Target: a Debye temperature of 583.20 K, within 20.00 K, among 10 crystals that contain antimony. Each candidate is calculated in turn with MACE-MPA-0 in MACE. Earlier calculations give the following values of mean nearest-neighbour distance for the candidates.

| candidate | mean nearest-neighbour distance (Å) |
|---|---|
| Al3SbAs2 (Cmcm) | 2.64 |
| ZnCdSn2Sb4 (I-4) | 2.74 |
| LiAgSb2O6 (R32) | 2.06 |
| ScSb (rock salt) | 2.95 |
| GaInSb2 (P3m1) | 2.74 |
| AlSb (NiAs type) | 2.87 |
| AlGa3Sb2P2 (Amm2) | 2.47 |
| Mg2Sb3AsO12 (Cmm2) | 1.96 |
| B6SbAsP4 (C222) | 2.01 |
| Al2GaSb2As (Imm2) | 2.55 |

Previous results for crystals that contain antimony indicate that a larger mean nearest-neighbour distance mostly comes with a lower Debye temperature. Candidates were chosen with this in mind.

The first candidate is ScSb, with a Debye temperature of 306.32 K.

Too low. Next comes AlGa3Sb2P2, whose mean nearest-neighbour distance is smaller (2.47 Å). Result: 304.91 K.

Against the rule of thumb, AlGa3Sb2P2 moved the result away from the target. Clearly the mean nearest-neighbour distance is not the only factor, and the search goes on. To bring the result up, Mg2Sb3AsO12 is calculated next, with a smaller mean nearest-neighbour distance of 1.96 Å. It gives 617.67 K.

A linear estimate from the last two results places the target near a mean nearest-neighbour distance of 2.02 Å. The closest remaining candidate, B6SbAsP4 at 2.01 Å, gives 592.23 K.

This crystal matches the target, so the search is stopped. Total: four runs.